Calculations with PBEsol, carried out in SIESTA for one candidate after another, are used to find which of 9 crystals that contain scandium has a formation energy of -1.85 eV/atom within 0.07 eV/atom. The table that follows lists the volume per atom of each candidate, taken from earlier calculations.

```
candidate,volume per atom (Å³)
Sc2ZnSi (P4/mmm),17.48
ScSb (rock salt),24.61
ScNbCo2Sn2 (R3m),18.01
YScN2 (R-3m),12.77
Sc2GeTe (R-3m),22.62
ScAlN2 (P3m1),12.30
Sc2ZnGeO6 (I4/m),10.43
ScNbCo2Sb2 (R3m),17.62
ScZr3S4 (Pm-3m),17.21
```

For crystals that contain scandium, earlier results link a larger volume per atom to a higher formation energy in most cases. The choice of the next candidate follows this rule.

The first candidate is Sc2ZnGeO6, whose formation energy comes out at -2.38 eV/atom.

The result lies below the target. The next candidate therefore has a larger volume per atom, namely YScN2 at 12.77 Å³, and gives -2.21 eV/atom.

According to a straight line through the two most recent results, the target corresponds to a volume per atom of about 17.73 Å³. Of the crystals not yet calculated, ScNbCo2Sb2, with 17.62 Å³, lies nearest, and it gives -0.61 eV/atom.

The result lies above the target. The next candidate therefore has a smaller volume per atom, namely ScZr3S4 at 17.21 Å³, and gives -1.81 eV/atom.

With this result inside the tolerance, the search among the crystals stops here.